Among 12 crystals of two elements, we seek one whose electronic permittivity equals 9.46 within 0.20. The electronic permittivity is computed with PBE+D3(BJ) in Quantum ESPRESSO, for a single candidate per run. The crystal structures had been relaxed with PBE before these calculations.

Previous calculations provide the band gap of all candidates, and we summarise them in the table that follows.

```
candidate    structure  band gap (eV)
SiC           wurtzite           2.31
AlN           wurtzite           4.07
SiO2            P3_221           5.70
MgO           wurtzite           3.43
CsH          CsCl type           2.61
MgTe          wurtzite           2.37
SiC        zinc blende           1.38
GaN        zinc blende           1.56
GaN          NiAs type           1.08
SrCl2         fluorite           5.23
SiO2            P6_222           5.57
AlN          NiAs type           4.76
```

For crystals of two elements, earlier results indicate that the electronic permittivity is mostly lower when the band gap is larger. The next candidate is chosen with this in mind. For SiO2 (P3_221), the first candidate, the electronic permittivity is 2.42. That is too low, so a crystal with a smaller band gap is next: GaN (NiAs type), with a band gap of 1.08 eV. It gives 9.32. This value matches the target of 9.46, so the crystal is the one sought, and we stop here.